# Selecting among crystals of three elements by minimum direct gap

The search asks which of 10 crystals of three elements has a minimum direct gap of 0.42 eV, within 0.10 eV. The minimum direct gap is calculated with optB88-vdW in VASP 6.6.1, one candidate at a time. Structural relaxation was done in a separate, earlier step with PBE, and the values here were computed on the resulting structures. The known mean atomic masses of the candidates are given in the table that follows.

| candidate | mean atomic mass (u) |
|---|---|
| MgSiO3 (C2/m) | 20.1 |
| GaBO3 (R-3c) | 25.7 |
| Si2GeO6 (C2) | 25.0 |
| Al5AgSe8 (F-43m) | 62.5 |
| SnSiO4 (I4_1md) | 35.1 |
| BiVO4 (Pbcn) | 54.0 |
| CdSiO3 (Pmn2_1) | 37.7 |
| ZnGeN2 (Pna2_1) | 41.5 |
| PbTiO3 (cubic perovskite) | 60.6 |
| LiGaO2 (I4_1/amd) | 27.2 |

Earlier results for crystals of three elements show that those with a higher mean atomic mass mostly have a smaller minimum direct gap, and this guided the choice of candidates.

The first candidate is GaBO3, which gives 3.86 eV. That result is too high, so the next candidate is a crystal with a higher mean atomic mass: Al5AgSe8, whose mean atomic mass is 62.5 u. It gives 0.46 eV. This crystal is the one that was looked for, and the search stopped here.